For NbC (rock salt), which volume per atom brings the pressure to -19.2 GPa, give or take 2.0 GPa? We find out by running PBEsol in VASP 6.6.1. Only the settings 10.488, 10.695, 10.711, 10.934, 11.032, 11.38, 11.604 and 11.827 Å³ can actually be computed here.

Starting at 11.032 Å³, we obtain -1.0 GPa.

The current value is too high. From physics, a smaller volume means a higher pressure, so the search moves on to 11.38 Å³. The result is -10.4 GPa.

A linear estimate from the last two points puts the target near 11.706 Å³, so we run at 11.604 Å³, the closest setting, and get -15.6 GPa.

Going by a straight line through the two latest runs, the target sits at about 11.759 Å³. We run at 11.827 Å³ and obtain -20.1 GPa.

This lands close enough to -19.2 GPa, and we stop.